At which biaxial strain in the (0001) plane does W4MoN5 (P-6m2) attain a mean nearest-neighbour distance of 2.193 Å, within 0.001 Å? The question was addressed by a series of SevenNet-0 calculations in SevenNet 0.13.0. No settings other than -2, -1, 0, +1 and +2 % are accessible in the calculations.

Starting at +2 % gave 2.199 Å. As the result is too high and stretching a crystal usually moves its atoms apart, the search was moved accordingly. With +1 %, 2.193 Å was obtained. The required value of 2.193 Å is reproduced within the tolerance. No further settings were tried.